This section searches 16 films with (11-20) faces for a crystal with an electron affinity of 3.12 eV, allowing a deviation of 0.05 eV. Calculations with r2SCAN in GPAW 26.7.0 are carried out for one candidate after another. All structures had first been relaxed using PBE, and these calculations start from the relaxed geometries.

Values of the band gap for the candidates are known from earlier calculations and are collected below.

| candidate | crystal structure | film | band gap (eV) |
|---|---|---|---|
| GaAlP2(11-20) | P3m1 | 3.9 Å | 2.4 |
| Pb2SeS(11-20) | R-3m | 8.6 Å | 1.6 |
| GeTe(11-20) | – | 13 Å, Ge at the surface | 0.8 |
| InBP2(11-20) | – | 7 Å, P at the surface | 0.8 |
| Zn2SeS(11-20) | P3m1 | 5.9 Å | 2.9 |
| GaAlAs2(11-20) | R3m | 4.1 Å | 2.1 |
| InBBiAs(11-20) | R3m | 4.1 Å | 1.0 |
| SiGe3(11-20) | P3m1 | 6.0 Å, H-capped | 2.2 |
| GaInAsN(11-20) | P3m1 | 7.6 Å | 0.8 |
| AlGa2As2P(11-20) | P3m1 | 8.0 Å | 1.5 |
| MgCdTe2(11-20) | P3m1 | 4.6 Å | 3.0 |
| LiCuCl2(11-20) | P3m1 | 7.8 Å | 2.8 |
| Si3Sn(11-20) | R3m | 8.1 Å, H-capped | 1.4 |
| Li4CdP2(11-20) | R-3m | 8.7 Å | 1.3 |
| Ge(11-20) | R-3 | 17.5 Å, H-capped | 0.2 |
| Si2Sn(11-20) | P-3m1 | 4.1 Å, H-capped | 2.2 |

Earlier results for films with (11-20) faces indicate that the band gap and the electron affinity mostly move in opposite directions. Candidates with a larger band gap are therefore expected to have a smaller electron affinity. The first calculation is made for AlGa2As2P(11-20) and yields 4.03 eV. The result lies above the target, so the search turns to Zn2SeS(11-20), whose band gap of 2.9 eV is larger. Its calculated value is 3.40 eV. Because the last result is too high, the search moves to a crystal with a larger band gap, namely MgCdTe2(11-20) (3.0 eV). The result is 3.09 eV. This is close enough to the target of 3.12 eV, and the search among the crystals ends here.